Adjusting the strain along [100] under uniaxial stress to set the volume per atom of CaTiO3 (I4/mcm)

The task here is to find the strain along [100] under uniaxial stress at which the volume per atom of CaTiO3 (I4/mcm) comes to 11.133 Å³, within 0.007 Å³. We answer it by calculation with PBEsol in VASP. Only a discrete set of settings can be examined here, namely 0, +0.8, +1.6 and +2.4 %.

We begin at 0 % and obtain 11.090 Å³. It helps here to recall that stretching a crystal usually gives it more volume. The value obtained so far is too low, so the next run uses +0.8 %, on the side this indicates, and yields 11.136 Å³. That is within the tolerance, and the search stops here. For completeness, interpolation between the runs gives about +0.748 % for exactly 11.133 Å³.